The aim of this experiment is to find the pressure at which CdF2 (fluorite) has an effective hole mass of 2.762 mₑ, with a tolerance of 0.004 mₑ. The runs use PBEsol in VASP 6.6.1. We can perform runs at 0, 3, 6, 9 and 12 GPa, but at no other settings.

A first calculation at 0 GPa returns 2.744 mₑ. At the outer end of the range, the first run fell short of the target. This leaves one direction open, and the protocol continues with 3 GPa. The value obtained there is 2.762 mₑ. The target is reached at 3 GPa, where the calculation gives 2.762 mₑ. In all, two runs were made.